# Selecting a crystal by maximum zone-centre phonon frequency without LO shift among crystals of space group P3m1

We seek, among 10 crystals of space group P3m1, one whose maximum zone-centre phonon frequency without LO shift is 313 cm⁻¹ within 10 cm⁻¹, calculating the maximum zone-centre phonon frequency without LO shift of one candidate at a time with PBE in VASP 6.6.1.

For each candidate, the bulk modulus is already available from earlier calculations:

| candidate | bulk modulus (GPa) |
|---|---|
| BeCd2TeSe2 | 47.61 |
| Al2GaAs2N | 80.66 |
| ZrWC | 219.00 |
| HgSnPN | 64.02 |
| ZnCd2HgS4 | 55.10 |
| AlGa3Sb4 | 45.13 |
| Ga2BSbP2 | 69.74 |
| AlIn5P6 | 62.92 |
| TiWC | 241.44 |
| Zn3HgTe2Se2 | 44.62 |

In earlier results for crystals of space group P3m1, the maximum zone-centre phonon frequency without LO shift is mostly higher where the bulk modulus is higher. This is used to select among the candidates.

First, Ga2BSbP2. Result: 545 cm⁻¹. Too high. Next candidate, lower in bulk modulus: Zn3HgTe2Se2 (44.62 GPa), with 205 cm⁻¹. Estimate (straight line, last two results): bulk modulus of 52.60 GPa. Remaining candidate closest to it: ZnCd2HgS4, 55.10 GPa. Result: 307 cm⁻¹. The result matches the target 313 cm⁻¹, so this is the crystal looked for. The search stops after three runs.